**Matching a wanted volume per atom within crystals that contain nickel**

Which of 13 crystals that contain nickel has a volume per atom of 12.0 Å³, within 0.2 Å³? The volume per atom is calculated for one candidate at a time with revPBE in VASP.

Each candidate's mean atomic mass is already available, as listed here.

<table>
<tr><th>candidate</th><th>structure</th><th>mean atomic mass (u)</th></tr>
<tr><td>LuNiC2</td><td>Amm2</td><td>64.4</td></tr>
<tr><td>AlNi3</td><td>Cu3Au type</td><td>50.8</td></tr>
<tr><td>AlNi</td><td>CsCl type</td><td>42.8</td></tr>
<tr><td>NiSi</td><td>Pmmn</td><td>43.4</td></tr>
<tr><td>Ni3Si</td><td>Cu3Au type</td><td>51.0</td></tr>
<tr><td>CaNi2</td><td>cubic Laves</td><td>52.5</td></tr>
<tr><td>BaNi2P2</td><td>I4/mmm</td><td>63.3</td></tr>
<tr><td>NiSi2</td><td>fluorite</td><td>38.3</td></tr>
<tr><td>TiNi</td><td>CsCl type</td><td>53.3</td></tr>
<tr><td>NiO</td><td>rock salt</td><td>37.3</td></tr>
<tr><td>NiSi</td><td>P2_13</td><td>43.4</td></tr>
<tr><td>NiPdIrWMo</td><td>P-3m1</td><td>127.4</td></tr>
<tr><td>Ni2Si</td><td>Pnma</td><td>48.5</td></tr>
</table>

Among crystals that contain nickel, a higher mean atomic mass has mostly gone with a larger volume per atom in earlier results, and the search uses this.

We begin with NiPdIrWMo. Its volume per atom comes out as 14.8 Å³.

The last value is too high. A lower mean atomic mass points to LuNiC2, at 64.4 u, which gives 11.9 Å³.

That settles the search: this crystal is the one wanted.